So for SrCaPI (Pmm2), we're looking for the pressure where the mean nearest-neighbour distance comes out at 2.810 Å, within 0.006 Å. The runs are PBEsol, done in the unnamed plane-wave code. We can't pick any setting we like. We can run at 0, 1.5, 3 and 4.5 GPa, and only there.

The first run is at 3 GPa, and it gives 2.769 Å. So far the value is too low. We know that pressure usually brings the atoms closer together. So the next setting is 0 GPa. It gives 2.860 Å. The straight line through the last two results reaches the target near 1.6 GPa. So next is 1.5 GPa, the closest we have. That gives 2.809 Å. That is inside the tolerance. We end the search after three runs.